Calculations with LDA in CP2K, performed for one candidate at a time, were used to find which of 13 crystals of four elements has a volume per atom of 14.2 Å³, within 0.6 Å³. Already known for all candidates, the mean atomic mass is shown below.

| candidate | structure | mean atomic mass (u) |
|---|---|---|
| Al4P2TeSe | Fmm2 | 47 |
| CaSn3Se2S2 | P4/mmm | 77 |
| ScTi2AgO6 | I-42m | 34 |
| TiSi2SnO8 | P-4m2 | 29 |
| La2SeCl2F2 | R-3m | 67 |
| VMo3Te6S2 | Pmm2 | 97 |
| GaCuTeS | Cc | 73 |
| Al3B3SbN5 | Amm2 | 25 |
| GaInTl2Se4 | I-42m | 114 |
| TiAlBi2O6 | Fm-3m | 59 |
| GaHgSeS | R3m | 95 |
| AlGaAg2Se4 | I-4 | 79 |
| Sn2TeSe2S | P3m1 | 93 |

For crystals of four elements, earlier results indicate that the volume per atom is mostly larger where the mean atomic mass is higher. This served as a guide in the search.

Starting with GaCuTeS, we obtain a volume per atom of 21.8 Å³. Next, ScTi2AgO6 was chosen for its lower mean atomic mass of 34 u, since the previous value was too high. It yields 10.3 Å³. From the last two results, a straight line meets the target at a mean atomic mass of roughly 47 u. Among those left, Al4P2TeSe is nearest with 47 u, and its result is 20.7 Å³. With the results in hand and the search rule applied, the wanted crystal is expected to have a mean atomic mass between 34 u and 47 u. Among the candidates not yet tried, none lies in that range, and the search therefore ends here. The closest value was found for ScTi2AgO6, namely 10.3 Å³.